The search covers 14 crystals of three elements. For each candidate, SevenNet calculates the transverse speed of sound with SevenNet-0. The target is 3.0 km/s, with a tolerance of 0.1 km/s. Earlier calculations provide the starting data. The table lists the mean nearest-neighbour distance for each candidate.

| candidate | structure | mean nearest-neighbour distance (Å) |
|---|---|---|
| TaCo2Ni | R-3m | 2.49 |
| ReW2Mo | Ama2 | 2.59 |
| Zr3HfSi4 | Pm | 2.60 |
| HfCrC2 | R-3m | 2.15 |
| TiNb2C3 | Immm | 2.21 |
| Sn3TeSe2 | P-3m1 | 3.06 |
| NiAs2O6 | P-31m | 1.89 |
| Zn4CuO5 | I-4m2 | 1.99 |
| TiNb2C3 | P-3m1 | 2.22 |
| Ni3RuSi8 | Cmmm | 2.36 |
| WSiC2 | Pmc2_1 | 1.90 |
| CaSb2O6 | Fm-3m | 2.06 |
| Ce2AsO2 | I4/mmm | 2.52 |
| MnSiO3 | R-3 | 1.85 |

Earlier results cover crystals of three elements. They show that a larger mean nearest-neighbour distance mostly comes with a lower transverse speed of sound. The workflow uses this to pick candidates. Candidate one is TiNb2C3 (Immm). It yields 4.4 km/s. This result is too high. The next candidate therefore has a larger mean nearest-neighbour distance. It is Zr3HfSi4, with a mean nearest-neighbour distance of 2.60 Å. Its result is 3.0 km/s. This crystal meets the tolerance. The search among candidates is complete.